Target: a volume per atom of 14.703 Å³ for Ge2N2O (Cmc2_1), within 0.040 Å³. Setting: biaxial strain in the (001) plane. Method: PET-OMat-S in UPET. Runs can be done only at -1.6, -0.8, 0, +0.8 and +1.6 %, and at no other settings.

The search opens with a run at -0.8 %. The result is 14.095 Å³. So far the result is too low, and stretching a crystal usually gives it more volume. That points to 0 %, and the run there gives 14.293 Å³.

The last two runs, joined by a straight line, suggest about +1.66 %. At +1.6 %, the nearest setting on offer, the result is 14.691 Å³. That is within tolerance of the target, so the search stops here after three runs.